What we want is the thickness of a hydrogen-capped film with (110) faces at which SiC (zinc blende) has a minimum direct gap of 2.88 eV, give or take 0.06 eV. To find it, we run PBE calculations in the unnamed plane-wave code. Before guessing, remember that the setting can only be 4.6, 7.7, 10.8 and 13.9 Å, because those are the runs we are able to do.

We start at 7.7 Å and get 2.19 eV. The result is too low. To find out which way to go, we need a second point, taken at 4.6 Å, and it comes out at 2.87 eV. Here the result is inside the tolerance, and the search is done after two runs.